Finding the biaxial strain in the (110) plane at which BP (zinc blende) reaches a target density

Using tblite 0.8.0 with GFN1-xTB, we search for the biaxial strain in the (110) plane that gives BP (zinc blende) a density of 3.01 g/cm³, accepting any result within 0.01 g/cm³ of this value. The setup permits computations at -2.4, -1.2, 0, +1.2 and +2.4 %, and no further settings are included in the series.

The search opens with a run at 0 %, which gives 2.90 g/cm³. As the current result is too low and stretching a crystal usually lowers its density, the search continues on the side this indicates, with −1.2 %. That run gives 2.96 g/cm³.

A straight line through the last two runs reaches the target at about −2.2 %. The nearest available setting is −2.4 %, and there the calculation gives 3.01 g/cm³. The result therefore agrees with the target of 3.01 g/cm³ within the tolerance, and no further runs are needed.

The complete sequence of runs, from the first to the last, is given in the following table.

<table>
<tr><th>strain (%)</th><th>density (g/cm³)</th></tr>
<tr><td>0</td><td>2.90</td></tr>
<tr><td>−1.2</td><td>2.96</td></tr>
<tr><td>−2.4</td><td>3.01</td></tr>
</table>